Search over biaxial strain in the (0001) plane for a target in-plane stress in HfTa4C5 (R-3m)

Goal: find the biaxial strain in the (0001) plane at which the in-plane stress of HfTa4C5 (R-3m) reaches -4.90 GPa, within 0.50 GPa. Calculations with PET-OMAD-S in UPET 0.3.1 are used to answer this. Available settings for the runs: -1, -0.5, +0.5 and +1 %, and no others.

At +1 %, the first calculation returns 4.61 GPa. With the value too high and the fact that more stretching needs more tensile stress, -0.5 % is the next setting to run. It yields -2.32 GPa. Fitting a straight line to the last pair of runs points to about -1.06 %. At -1 %, the nearest setting on offer, the result is -4.69 GPa. Close enough to -4.90 GPa. Done after three runs.